Among 14 antimony-doped crystals that contain nitrogen, a crystal with a maximum gap near the Fermi level of 2.47 eV, within 0.08 eV, is sought. Each candidate is calculated in turn with PBEsol using VASP 6.6.1. Values of change in volume per atom for all candidates are available from previous calculations:

| candidate | crystal structure | defect | change in volume (%) |
|---|---|---|---|
| TiPN3 | Amm2 | Sb-doped, cell of 30 atoms | 1.367 |
| SiGeN2O | Cm | Sb-doped, cell of 30 atoms | 3.964 |
| Si2GeN4 | I-42d | Sb-doped, cell of 28 atoms | 4.880 |
| Mg2SiSnN4 | I-4 | Sb-doped, cell of 32 atoms | 2.875 |
| Al3Ga3P2N4 | Cm | Sb-doped, cell of 36 atoms | 2.054 |
| Sr2SiCN4 | C2/m | Sb-doped, cell of 32 atoms | 0.115 |
| Si2GeSn3N8 | Imm2 | Sb-doped, cell of 28 atoms | 1.034 |
| Si3Ge3N8 | P31c | Sb-doped, cell of 28 atoms | 2.983 |
| SiGeSnN4 | Pm | Sb-doped, cell of 28 atoms | 5.810 |
| Mg2SiGeN4 | P2_1 | Sb-doped, cell of 32 atoms | 4.260 |
| Si2SnN4 | Pm | Sb-doped, cell of 28 atoms | 1.505 |
| Ge3Sn3N8 | P-6 | Sb-doped, cell of 28 atoms | 0.712 |
| Si2Ge3SnN8 | R3m | Sb-doped, cell of 28 atoms | 4.790 |
| NaPN2 | I-42d | Sb-doped, cell of 32 atoms | 5.107 |

Among antimony-doped crystals that contain nitrogen, those with a larger change in volume per atom have mostly had a larger maximum gap near the Fermi level in earlier results, and the search uses this as a guide.

1. The calculation for Sb-doped Al3Ga3P2N4, chosen first, gives a maximum gap near the Fermi level of 1.65 eV.
2. Too low. Moving to a larger change in volume per atom, the next candidate is Sb-doped Mg2SiGeN4 (4.260 %), with a result of 2.42 eV.

The result agrees with the target of 2.47 eV within the tolerance. The search ends with this crystal.